The task: find the pressure at which Cu2ZnSnSe4 (I-42m) has a maximum zone-centre phonon frequency without LO shift of 235 cm⁻¹, within 2 cm⁻¹. We use PBEsol in VASP for each run. Only a fixed set of settings can be run: 0, 2, 4, 6 and 8 GPa.

The first run, at 0 GPa, gives 223 cm⁻¹. The first run sat at one end of the settings, and the value was too low. There is nowhere to go but the other way. So the next run uses 4 GPa, which gives 245 cm⁻¹.

Draw a straight line through the last two results. It hits the target near 2.2 GPa. We run at 2 GPa, the closest setting we have, and get 234 cm⁻¹. The search ends here, after three runs, since this result meets the target within the tolerance.